The target is a Fermi velocity of 7.791 ×10⁵ m/s for NaSrIn2 (Heusler), with an accepted deviation of 0.030 ×10⁵ m/s. The required strain along [110] under uniaxial stress is found from a series of WC calculations in SIESTA 5.4.2. The geometries are those obtained from an earlier relaxation with PBE. Runs are possible at the following settings only: -2.4, -1.6, -0.8 and 0 %.

Starting at −2.4 %, the first result is 7.727 ×10⁵ m/s.

Because the first run was placed at the end of the available range and its value was too low, the search is restricted to the settings on one side. The next run uses −0.8 %, and 7.985 ×10⁵ m/s is obtained.

The target lies between the results at −2.4 % and −0.8 %, so the next run is made at −1.6 %, between these two settings. It gives 7.885 ×10⁵ m/s.

A setting within the tolerance is not found. The results for the adjacent settings −2.4 % and −1.6 % lie on either side of the target of 7.791 ×10⁵ m/s, each outside the tolerance. Of the two, −2.4 % is closer, at 7.727 ×10⁵ m/s. The target is estimated to be reached at about −2.08 % by a straight line between them.